## Determination of the share of Zr replaced by Sn that yields a prescribed density in Zr2Si2SO7 (Cm)

At which share of Zr replaced by Sn does the density of Zr2Si2SO7 (Cm) come to 4.29 g/cm³, within 0.02 g/cm³? This is determined below with r2SCAN in VASP 6.6.1. The settings considered here are restricted to 0, 25, 50, 75 and 100 %.

The first run, at 50 %, yields 4.48 g/cm³. The result exceeds the target. A second run, at 100 %, is needed to establish the direction, and it gives 4.75 g/cm³. A linear estimate from the last two runs places the target near 15 %. The closest setting available is 25 %, and it yields 4.38 g/cm³. A straight line through the last two runs reaches the target at about 7 %. The nearest available setting, 0 %, gives 4.28 g/cm³. With this value, the target of 4.29 g/cm³ is met within the tolerance, so the search was ended after four runs.

All runs described above are listed in the table below in the order in which they were performed.

| share replaced (%) | density (g/cm³) |
|---|---|
| 50 | 4.48 |
| 100 | 4.75 |
| 25 | 4.38 |
| 0 | 4.28 |